**Matching a required minimum direct gap within crystals that contain aluminium**

The minimum direct gap of 13 crystals that contain aluminium is calculated one candidate at a time, with HSE06@PBE in GPAW 26.7.0, until one reaches 2.25 eV within 0.10 eV. The crystal structures had been relaxed with PBEsol before these calculations. For all candidates the mean atomic mass is known and listed below.

| candidate | mean atomic mass (u) |
|---|---|
| AlCl3 (R-3c) | 33.3 |
| LiAlF4 (P-43m) | 18.3 |
| Al5InSb6 (P31m) | 81.7 |
| AlGaIn2N4 (Pc) | 47.8 |
| LaYAl2S6 (R32) | 47.4 |
| AlGa2As3 (I-4m2) | 65.2 |
| Al2GaAs2P (Cm) | 50.8 |
| Al3GaSb4 (Cm) | 79.7 |
| Al4Ga2As5P (P3m1) | 54.4 |
| AlInTeC (R3m) | 70.4 |
| Al3InP4 (P-43m) | 40.0 |
| AlGa4InP6 (Cm) | 50.5 |
| Al3Ga3In2N8 (Pm) | 39.5 |

Among crystals that contain aluminium, those with a higher mean atomic mass have mostly had a smaller minimum direct gap in earlier results, and the search uses this.

For Al3GaSb4, the first candidate, the minimum direct gap is 1.40 eV. The value falls short of the target, so the next candidate has a lower mean atomic mass. AlInTeC, at 70.4 u, gives 1.12 eV. The rule of thumb fails for AlInTeC, whose result lies further from the target. The mean atomic mass is not the only factor. With the value too low, AlGa2As3 is chosen next for its lower mean atomic mass of 65.2 u. The calculation returns 1.62 eV. The last two results, joined by a straight line, suggest a mean atomic mass of about 58.6 u. The nearest candidate still available is Al4Ga2As5P at 54.4 u. It gives 1.80 eV. Drawing a straight line through the two most recent results points to a mean atomic mass of roughly 27.4 u. Among the candidates left, AlCl3 lies closest, at 33.3 u, and its calculation returned 4.79 eV. Following a linear estimate, the target should lie at a mean atomic mass of about 51.2 u. No remaining crystal is closer to this than Al2GaAs2P, at 50.8 u. Its result is 2.27 eV. This is within the tolerance, and the search stops at this crystal after six runs.